# Finding a crystal of the required bulk modulus among crystals of space group Pmc2_1

This search goes through 13 crystals of space group Pmc2_1 one at a time, calculating the bulk modulus with PBE in VASP, until one reaches 37 GPa within 5 GPa.

From earlier work, the mean nearest-neighbour distance of each candidate is as follows.

```
candidate  mean nearest-neighbour distance (Å)
NiIrSi2                                  2.345
ZnCdO2                                   2.057
Ga2PN                                    2.094
SrMgC2O6                                 1.499
In2PN                                    2.298
Ru2AsP                                   2.326
GaAlSb2                                  2.689
Al2PN                                    2.038
MgZnSe2                                  2.512
PdPtSi2                                  2.447
Al2SbAs                                  2.540
GaInSb2                                  2.737
ZnCdTe2                                  2.725
```

Previous results suggest that, for crystals of space group Pmc2_1, the bulk modulus is mostly lower where the mean nearest-neighbour distance is larger. Candidates are picked with this in mind.

First up is Ru2AsP, which gives 166 GPa. That is too high, so a crystal with a larger mean nearest-neighbour distance is next: GaInSb2, whose mean nearest-neighbour distance is 2.737 Å. It gives 40 GPa. This is the crystal we were looking for, so the search stops here.